Target: a band gap of 0.618 eV, within 0.100 eV, among 11 crystals of space group Fd-3m that contain oxygen. Each candidate is calculated in turn with PBE in SIESTA. The table lists the formation energy of the candidates, taken from earlier calculations.

| candidate | formation energy (eV/atom) |
|---|---|
| MnO2 | -1.673 |
| Ta2Cd2O7 | -2.327 |
| Hg2Os2O7 | -1.025 |
| Hg2Ir2O7 | -0.847 |
| Ga2Ge2O7 | -1.540 |
| Ga3O4 | -1.607 |
| Hg2Pt2O7 | -0.674 |
| MgNiO2 | -1.724 |
| Y2Ge2O7 | -2.670 |
| Lu2Ge2O7 | -2.626 |
| AuO2 | 0.406 |

In crystals of space group Fd-3m that contain oxygen, earlier results link a higher formation energy mostly to a smaller band gap. This trend guides which candidate comes next.

The first candidate is Hg2Os2O7, with a band gap of 0.000 eV.

The result is too low. Next is Ga2Ge2O7, whose formation energy is lower (-1.540 eV/atom), giving 0.578 eV.

This crystal satisfies the target within tolerance and is the one sought.